We looked for a crystal with a shear modulus of 21.4 GPa, give or take 3.0 GPa, among 14 crystals of space group Pmmm. Candidates were calculated one by one with SevenNet-0 in SevenNet 0.13.0. Earlier calculations have already provided the volume per atom for all candidates. They are:

| candidate | volume per atom (Å³) |
|---|---|
| AlCoRh | 16.13 |
| BaSrZrNbO6 | 14.54 |
| Ti2INF2 | 15.77 |
| MnFe2Ni | 11.81 |
| Pb4Te3Se | 34.11 |
| Hf2SiSnO8 | 11.54 |
| MnCoNiPt | 12.49 |
| MnFeCoPt | 12.44 |
| MnFe2CoNi4 | 11.31 |
| Zr3GeO8 | 12.51 |
| Zr2SiSnO8 | 11.83 |
| CoCuAuSn | 15.63 |
| MnNi5PdPt | 12.32 |
| BaSrZrTiO6 | 13.89 |

For crystals of space group Pmmm, earlier results point to a rule: a larger volume per atom usually means a lower shear modulus. That guides the choice of candidates. A first calculation for MnFeCoPt gives a shear modulus of 63.7 GPa. That is too high, so next comes a crystal with a larger volume per atom: AlCoRh, at 16.13 Å³. It gives 34.5 GPa. Since that is too high, we pick Pb4Te3Se, whose volume per atom is larger at 34.11 Å³. Its result is 20.8 GPa. So this is the crystal we were looking for.